Using PBEsol in Quantum ESPRESSO, we search for the biaxial strain in the (010) plane that gives HfTi3O8 (Cmmm) an effective hole mass of 2.51 mₑ, within 0.01 mₑ. The settings available for the runs were -1.5, -0.75, 0, +0.75 and +1.5 %, and no others.

Starting with −1.5 %, we get 2.61 mₑ. Our first run used the outermost setting there is, and the value it gave is too high. That leaves just one side to explore, so we move on to 0 %, which yields 2.51 mₑ. With this result inside the tolerance, we can stop the search.